At which pressure does the lattice parameter b of BaSrCoNiO5 (Pmmm) come to 5.548 Å, within 0.007 Å? Calculations with PET-OMat-S in UPET answer this. You may choose from 0, 2, 4, 6 and 8 GPa, and no other settings are possible.

We start at 0 GPa and obtain 5.701 Å. So far the result is too high, and it is known that pressure usually shortens the lattice parameters. The search therefore continues with 4 GPa and obtains 5.618 Å. Taking a straight line through the last two points, the target falls at about 7.4 GPa. Running at the nearest setting, 8 GPa, gives 5.552 Å. That is close enough to 5.548 Å to lie within the tolerance, so the search stops after three runs.